The question is which of 9 crystals that contain boron has a band gap of 3.1 eV, within 0.1 eV. The band gap is calculated for one candidate at a time with r2SCAN in the unnamed plane-wave code. The crystal structures had been relaxed beforehand with rVV10.

The table gives the known mean atomic mass for every candidate.

```
candidate  structure  mean atomic mass (u)
AlBN2           Amm2                    16
AlB3N4          Amm2                    14
BN             P-6m2                    12
AlB3P4          Amm2                    23
InB2SbN2          Cm                    48
AlB3Sb4         Amm2                    68
AlB3As4         Amm2                    45
AlBAs2          P3m1                    47
AlBP2           P3m1                    25
```

Earlier results for crystals that contain boron show a trend. Those with a higher mean atomic mass mostly have a smaller band gap. This guides the choice of candidate.

The calculation for AlBP2 comes first. Its band gap is 0.0 eV. The value is too low. The search moves to a lower mean atomic mass. For BN, with 12 u, the result is 4.9 eV. The linear estimate from the last two results is a mean atomic mass of roughly 17 u. AlBN2, with 16 u, is the closest of those left, and its result is 3.1 eV. The crystal matches the target within the tolerance. No further candidates are needed.